Which pressure gives the wanted lattice parameter c for KGeAsCl2 (P-6m2)

At which pressure does the lattice parameter c of KGeAsCl2 (P-6m2) equal 8.4446 Å, within 0.0300 Å? Calculations with MACE-MPA-0 in MACE 0.3.16 settle it. Settings are fixed in advance. They are 0, 1.5, 3 and 4.5 GPa, and runs are possible at these only.

First run: at 0 GPa, the value is 8.9142 Å. The value so far is too high. It is known that pressure usually shortens the lattice parameters. The next setting is therefore 1.5 GPa. It gives 8.7085 Å. The last two runs suggest, on a straight line, a setting of about 3.4 GPa. The nearest available one is 3 GPa. At 3 GPa, the value is 8.5235 Å. The last step went the right way. It did not go far enough. The next run is at 4.5 GPa. It gives 8.3782 Å. No available setting reaches 8.4446 Å within the tolerance. The target lies between the results of 3 GPa and 4.5 GPa, which are neighbours. Of these, 4.5 GPa is closer, at 8.3782 Å. The line joining the two results meets the target at about 3.8 GPa.